Matching a set minimum direct gap among crystals of four elements

This search goes through 10 crystals of four elements, one at a time, until one shows a minimum direct gap of 1.72 eV within 0.30 eV. Method: GLLB-SC in GPAW. The crystal structures had been relaxed with PBE before these calculations. Candidates with their known mean atomic mass:

```
candidate	structure	mean atomic mass (u)
NaLiNb2O6	R3	31.17
RbAlSiO4	P6_3	29.22
ZnCdHg2S4	Cm	88.40
MgCdC2O6	R-3	25.67
Al2GaInN4	Cm	36.82
Ba2TiSnO6	Fm-3m	53.72
GaInCu2O4	Pnnm	46.95
Cs2LiYCl6	Fm-3m	57.44
MgZnCd2Te4	Cm	103.11
Mg2Cd2TeSe3	Pmm2	79.74
```

For crystals of four elements, earlier calculations found a smaller minimum direct gap mostly where the mean atomic mass is higher. The next candidate is picked on that basis. Starting with Al2GaInN4: 2.83 eV. The value lies above the target. A higher mean atomic mass is called for, and GaInCu2O4, at 46.95 u, gives 1.61 eV. The search ends here, with this crystal as the answer.